We seek, among 8 crystals of space group I-42d, a crystal with a minimum direct gap of 1.56 eV. A deviation of 0.10 eV is accepted. Each candidate is calculated separately with PBE+D3, using CP2K 2026.2. Earlier calculations give the mean nearest-neighbour distance for every candidate. The following table lists them.

```json
[
  {"candidate": "GaAgTe2", "mean nearest-neighbour distance (Å)": 2.686},
  {"candidate": "SnSe2", "mean nearest-neighbour distance (Å)": 2.577},
  {"candidate": "MgSiN2", "mean nearest-neighbour distance (Å)": 1.846},
  {"candidate": "ZnCl2", "mean nearest-neighbour distance (Å)": 2.295},
  {"candidate": "MgSiAs2", "mean nearest-neighbour distance (Å)": 2.437},
  {"candidate": "LiInSe2", "mean nearest-neighbour distance (Å)": 2.534},
  {"candidate": "MgSiP2", "mean nearest-neighbour distance (Å)": 2.325},
  {"candidate": "GaAgSe2", "mean nearest-neighbour distance (Å)": 2.488}
]
```

For crystals of space group I-42d, earlier results indicate that the mean nearest-neighbour distance and the minimum direct gap tend to move in opposite directions. This informs which candidate to try.

First, GaAgTe2 is calculated. Its minimum direct gap is 0.27 eV. Too low. We move to a smaller mean nearest-neighbour distance and select MgSiAs2, with 2.437 Å. There the value is 1.50 eV. This is the crystal we were looking for.